The band gap of 9 crystals of space group R3 is calculated one candidate at a time, with WC in GPAW 26.7.0, until one comes within 0.1 eV of 3.7 eV. These calculations used structures relaxed in advance with PBE.

Known values of the mean atomic mass for all candidates are given in the table.

| candidate | mean atomic mass (u) |
|---|---|
| RbLiNb2O6 | 37.4 |
| BaCdSn2O6 | 58.3 |
| NaLiNb2O6 | 31.2 |
| Li2TaNbS6 | 48.0 |
| ScAlGa2O6 | 30.7 |
| KLiNb2O6 | 32.8 |
| CsLiNb2O6 | 42.2 |
| BaSrLaRuO6 | 56.1 |
| NaLiTaNbS6 | 49.6 |

In selecting candidates, use was made of the observation that crystals of space group R3 with a higher mean atomic mass mostly have a smaller band gap, according to earlier results. For the first candidate, Li2TaNbS6, the band gap comes out as 0.8 eV. This result is too low, so a crystal with a lower mean atomic mass is taken next: ScAlGa2O6, with 30.7 u. It gives 3.7 eV. This crystal is therefore the one sought.